Search for a target elastic constant C12 among crystals of space group I-4

Which of 12 crystals of space group I-4 has an elastic constant C12 of 49.3 GPa, to within 2.0 GPa? The elastic constant C12 is obtained candidate by candidate from PET-OMat-S calculations in UPET.

From earlier calculations, the candidates have the following values of mean nearest-neighbour distance.

```
candidate   mean nearest-neighbour distance (Å)
Si9Sn                                     2.389
MgSi2GeN4                                 1.882
Si9Pb                                     2.396
BeCdSi2P4                                 2.277
NaAl2AgTe4                                2.724
LiSnBO4                                   1.631
Si4SnC5                                   1.923
Ga2HgS4                                   2.352
InTlCu2S4                                 2.381
Al4SbAsP2                                 2.439
Si9Ge                                     2.372
WMoPb2O8                                  1.947
```

For crystals of space group I-4, previous results show a lower elastic constant C12 in most cases where the mean nearest-neighbour distance is larger. This relation directs the search. The search begins with MgSi2GeN4, whose elastic constant C12 comes out as 101.7 GPa. The value lies above the target. The search therefore moves to NaAl2AgTe4, with a larger mean nearest-neighbour distance of 2.724 Å, and obtains 27.5 GPa. Following a straight line through the two most recent results leads to a mean nearest-neighbour distance near 2.477 Å. The next candidate is therefore Al4SbAsP2, at 2.439 Å, giving 50.2 GPa. The result matches the target of 49.3 GPa within the tolerance, so this is the crystal that was looked for.